**Selecting a crystal with a set shear modulus from crystals that contain indium**

The search covers 13 crystals that contain indium and looks for a shear modulus of 20.9 GPa within 3.0 GPa. Each candidate is calculated in turn with SevenNet-l3i5 in SevenNet.

Earlier calculations give the mean nearest-neighbour distance of each candidate:

| candidate | structure | mean nearest-neighbour distance (Å) |
|---|---|---|
| AlInAs2 | P-4m2 | 2.55 |
| NaInO | P4/mmm | 2.29 |
| Ga4In2As5P | Cm | 2.49 |
| Y2Sc3InN6 | P3m1 | 2.33 |
| AlIn3Cu4O8 | C2/m | 1.92 |
| AlInFe2Co4 | P4/nmm | 2.50 |
| In6As5P | P3m1 | 2.65 |
| InCu2Ag | Pm | 2.69 |
| YScInN3 | Imm2 | 2.31 |
| InCuAu2 | P3m1 | 2.77 |
| Al5In2P7 | I-4m2 | 2.42 |
| ScIn3 | Cu3Au type | 3.21 |
| MgGa3InCdO8 | R3m | 2.05 |

Among crystals that contain indium, earlier results show that a larger mean nearest-neighbour distance mostly goes with a lower shear modulus. This guides the choice of candidates. Run 1: ScIn3, giving 13.5 GPa. Too low. A candidate with a smaller mean nearest-neighbour distance is next, InCu2Ag (2.69 Å), which gives 19.0 GPa. The search stops here, since this crystal matches 20.9 GPa.